### Screening crystals that contain calcium for a target effective electron mass

Among 13 crystals that contain calcium, we search for one with an effective electron mass of 0.384 mₑ, within 0.010 mₑ. Candidates are calculated one at a time with PBEsol in the unnamed plane-wave code.

Earlier calculations provide the minimum direct gaps below for the candidates.

| candidate | structure | minimum direct gap (eV) |
|---|---|---|
| SrCa2O3 | Immm | 2.832 |
| Ca3ZrHf2O9 | P4/mmm | 3.699 |
| Ca2LaNbO6 | Fm-3m | 3.026 |
| CaHf2PbO6 | Imm2 | 3.436 |
| Sr2Ca2Sb2O | Imm2 | 0.932 |
| CsCaF3 | cubic perovskite | 7.113 |
| CaZnCd2O4 | P3m1 | 0.569 |
| Ba2CaHf3O9 | P-3m1 | 3.722 |
| SrCaSn2O6 | P4/mmm | 2.474 |
| Sr2CaF6 | Immm | 7.028 |
| Ca3MgC4N8 | R-3m | 3.742 |
| CaMg3Se4 | Cm | 2.396 |
| Sr2CaHf3O9 | P4/mmm | 3.883 |

Earlier results for crystals that contain calcium show that those with a larger minimum direct gap mostly have a larger effective electron mass, which guides the choice. First, CaMg3Se4 is calculated: 0.209 mₑ. To raise the result, Sr2CaHf3O9 is chosen for its larger minimum direct gap of 3.883 eV. It gives 0.474 mₑ. A straight line through the last two results puts the target at a minimum direct gap of about 3.378 eV. Of those left, CaHf2PbO6 comes nearest (3.436 eV) and gives 0.515 mₑ. The rule of thumb fails for CaHf2PbO6, whose result moved away from the target. So the minimum direct gap alone does not determine the outcome. The search continues. Since the value exceeds the target, SrCaSn2O6 follows, with a smaller minimum direct gap (2.474 eV) and a result of 0.210 mₑ. Linear estimation from the last two results suggests a minimum direct gap near 3.023 eV. Among the remaining crystals, Ca2LaNbO6 with 3.026 eV is closest and gives 0.572 mₑ. By a straight line through the two latest results, the target lies near a minimum direct gap of 2.739 eV. SrCa2O3, at 2.832 eV, is nearest and gives 0.381 mₑ. This is within tolerance of the target, 0.384 mₑ, so this crystal is the one sought. The search took six runs.